## Which of the crystals of space group P3m1 that contain sulfur has the formation energy we are after?

This example shows how to search 10 crystals of space group P3m1 that contain sulfur for a formation energy of -0.46 eV/atom, to within 0.01 eV/atom, by calculating the formation energy of one candidate at a time with PBE+D3(BJ) in ABINIT. From earlier calculations we already know the mean nearest-neighbour distance of each candidate:

```
candidate,mean nearest-neighbour distance (Å)
Al4Te2SeS,2.52
AlGa3Te2SeS,2.51
Al4Se3S,2.42
In4TeSeS2,2.65
Al4TeSe2S,2.47
Ga4TeSe2S,2.47
Ga3InSe2S2,2.46
In4TeSe2S,2.68
Ga4TeSeS2,2.44
Al3GaTe2SeS,2.51
```

In earlier results for crystals of space group P3m1 that contain sulfur, the mean nearest-neighbour distance and the formation energy mostly rise together, with a larger mean nearest-neighbour distance going with a higher formation energy. This tells us which candidate to pick. We begin with Al4TeSe2S, which gives a formation energy of -0.59 eV/atom. We are below the target, so we go to In4TeSeS2, whose mean nearest-neighbour distance is larger at 2.65 Å. This gives -0.46 eV/atom. That is close enough to the target of -0.46 eV/atom, so the search ends with this crystal.